The pressure at which the density of MnFeNi6 (P4/mmm) attains 8.78 g/cm³, within 0.03 g/cm³, was located by means of MEAM calculations in LAMMPS. Runs are available at 0, 2, 4 and 8 GPa and at no other settings.

We began at 2 GPa, which yielded 8.63 g/cm³. It is known that pressure raises the density. With the current value too low, the search moved to 8 GPa, where the result was 8.88 g/cm³. A linear estimate based on the last two runs places the target near 5.6 GPa. We therefore calculated at 4 GPa, the closest available setting, and obtained 8.72 g/cm³. No setting met the tolerance. The target of 8.78 g/cm³ lies between the results for 4 GPa and 8 GPa, which are neighbouring settings, but neither result is close enough. The nearer of the two is 4 GPa, with 8.72 g/cm³, and linear interpolation between them places the target at about 5.5 GPa.